Task: find the share of Se replaced by S at which Se (P3_221) has a band gap of 1.235 eV, within 0.090 eV. The runs use PBE+D3(BJ) in GPAW 26.7.0. The choice of setting is limited to 0, 33.3, 44.4 and 77.8 %.

First run: 33.3 %. Result: 0.892 eV. This is too low. One run does not show which way to go. So a second run is made at 77.8 %. It gives 1.431 eV. The results at 33.3 % and 77.8 % bracket the target. The next run is at 44.4 %, which lies in between. It gives 0.957 eV. Settings 44.4 % and 77.8 % are neighbours. The target 1.235 eV lies between their results. Neither result is close enough. 77.8 % comes closest, with 1.431 eV. On a straight line between the two, the target is reached at about 64 %.